Finding the strain along [1-100] under uniaxial stress at which LaIr3Ge2 (P6/mmm) reaches a target mean nearest-neighbour distance

This workflow looks for the strain along [1-100] under uniaxial stress that brings the mean nearest-neighbour distance of LaIr3Ge2 (P6/mmm) to 2.6146 Å, allowing a deviation of 0.0006 Å, and answers the question with AM05 calculations in VASP 6.6.1. Calculations are limited to a fixed set of settings, namely -1.5, 0, +1.5 and +3 %.

Starting at 0 %, the workflow obtains 2.6263 Å. It is known that stretching a crystal usually moves its atoms apart. With the value so far too high, the workflow continues on the side this indicates and calculates -1.5 %, which yields 2.6149 Å. The result is within the tolerance, so the workflow accepts it and stops the search.